Target: a volume per atom of 10.190 Å³ for LaNdH6 (R-3m), within 0.010 Å³. Setting varied: strain along [11-20] under uniaxial stress. Method: PBE in VASP. Keep in mind that the calculations are available at -3, -2, -1 and 0 % and at no other settings.

The first run, at 0 %, gives 10.215 Å³. The current value is too high, and stretching a crystal usually gives it more volume. This points to -2 % as the next setting. The run gives 10.122 Å³. From a linear estimate through the last two points, the target should be reached at roughly -0.5 %. Running at the nearest setting, -1 %, gives 10.167 Å³. The target of 10.190 Å³ is bracketed by -1 % and 0 %, two neighbouring settings, and no available setting hits it within the tolerance. We report -1 % as the closest, at 10.167 Å³. Drawing a straight line between the two results gives a crossing at about -0.5 %.